This entry searches 8 crystals of space group Imm2 for one whose band gap is 2.26 eV to within 0.04 eV. Candidates are calculated one after another with r2SCANh, using VASP. Before these calculations, each structure was relaxed with r2SCAN. For each candidate, the table gives the mean atomic mass, which is known in advance.

| candidate | mean atomic mass (u) |
|---|---|
| AlIn4As4P | 81.7 |
| AlGa4As4P | 63.7 |
| Al2SeS2 | 39.4 |
| Ga2SeS2 | 56.5 |
| In2SeS2 | 74.5 |
| Al3SbAs2 | 58.8 |
| Ga3SbAs2 | 80.1 |
| Cd3SeS2 | 80.1 |

For crystals of space group Imm2, earlier calculations indicate that where the mean atomic mass is higher, the band gap is mostly smaller. This trend steers the search.

1. The search opens with AlIn4As4P, for which the result is 1.03 eV.
2. To bring the result up, a crystal with a lower mean atomic mass is needed, and Al2SeS2, with a mean atomic mass of 39.4 u, gives 2.23 eV.

The result lies within the allowed deviation from the target, and this crystal ends the search.